Which of 12 films with (110) faces that contain tin has a surface energy of 0.35 J/m², within 0.03 J/m², is settled here by calculating the candidates one after another with MACE-MPA-0 in MACE 0.3.16. For each candidate, the mean nearest-neighbour distance is already known from earlier calculations and is given in the following table.

```
candidate,crystal structure,film,mean nearest-neighbour distance (Å)
CsRbSnBr6(110),F-43m,15.7 Å,2.90
SnTe(110),rock salt,11.3 Å,3.09
SnAs(110),rock salt,12.1 Å,2.78
Cd2Sn3O8(110),C2/m,10.9 Å,2.08
Nb8Sn(110),I4/mmm,13.9 Å,2.85
Ba2Sn3O8(110),C2/m,5.7 Å,2.13
InSn(110),P4/mmm,7.0 Å,3.26
Sr2SnO4(110),Cmce,7.8 Å,2.13
CuSn4(110),Ccce,5.6 Å,2.68
LiInSn(110),half-Heusler,11.8 Å,2.93
SnS2(110),I-42d,13.0 Å,2.38
CdSnSe2(110),P4/mmm,8.7 Å,2.85
```

Within films with (110) faces that contain tin, earlier results show that the surface energy is mostly lower where the mean nearest-neighbour distance is larger. This tendency guides the selection.

For Ba2Sn3O8(110), the first candidate, the surface energy comes out as 0.76 J/m².

Since the value is too high, a crystal with a larger mean nearest-neighbour distance is chosen next. This is CuSn4(110), with 2.68 Å, and it gives 0.32 J/m².

Since the result is close enough to the target of 0.35 J/m², this is the crystal sought, found after two runs.